We need the thickness of a film with (110) faces that brings the minimum direct gap of ZnS (zinc blende) to 2.8 eV, within 0.1 eV. Runs are made with PBEsol in VASP. The run grid is fixed at 3.8, 7.6, 11.4 and 15.2 Å. Points between these settings cannot be run.

Start at 11.4 Å. Result: 2.4 eV. The value is below target. To find the direction, we run at 15.2 Å. Result: 2.3 eV.

The change made it worse. We reverse and run at 7.6 Å. It gives 2.5 eV. The step was too small. Going further, to 3.8 Å, gives 2.8 eV. The target was 2.8 eV. This result is within the tolerance, so the search stops.